Screening of point defects in crystals that contain aluminium by substitution energy

One candidate at a time, r2SCAN calculations in VASP are used to find which of 16 point defects in crystals that contain aluminium reaches a substitution energy of 2.86 eV, to within 0.20 eV. The table below lists the change in volume per atom for each candidate, as obtained in earlier calculations.

```
candidate,crystal structure,defect,change in volume (%)
Al2Cu,CdI2 type,"Co-doped, cell of 27 atoms",-1.217
AlGaSbAs,R3m,"Pb-doped, cell of 28 atoms",2.906
Al2Ru,Fddd,"Hg-doped, cell of 24 atoms",2.245
YAlO3,Imma,"Cd-doped, cell of 40 atoms",0.082
Al2Hg3S6,R3,"Sn-doped, cell of 33 atoms",1.677
Al5As3P2,R3m,"Zn-doped, cell of 30 atoms",-0.189
YAl2,cubic Laves,"Ge-doped, cell of 24 atoms",-0.494
TiAlRu2,Heusler,"Si-doped, cell of 32 atoms",-0.533
AlRe3,Cmcm,"Ga-doped, cell of 24 atoms",0.189
GaAl3N4,Pm,"Mg-doped, cell of 32 atoms",1.410
Al2Ga3As2P3,Cm,"Sn-doped, cell of 30 atoms",1.849
Ti6AlSiC4,P-6m2,"O-doped, cell of 48 atoms",-0.480
AlPd,CsCl type,"Ga-doped, cell of 32 atoms",0.120
Al2Ga3As5,R3m,"Fe-doped, cell of 30 atoms",-0.210
Ti4AlGeC2,P-6m2,"Si-doped, cell of 32 atoms",-0.387
AlNi,CsCl type,"Pt-doped, cell of 32 atoms",0.781
```

Among point defects in crystals that contain aluminium, earlier results indicate that a larger change in volume per atom mostly goes with a higher substitution energy. The choice of candidates was guided by this.

Starting with Sn-doped Al2Ga3As2P3, a substitution energy of 2.44 eV is obtained. The value falls short of the target. A larger change in volume per atom is chosen, that of Hg-doped Al2Ru (2.245 %), giving 2.96 eV. With this result the search ends, since this crystal is the one being looked for.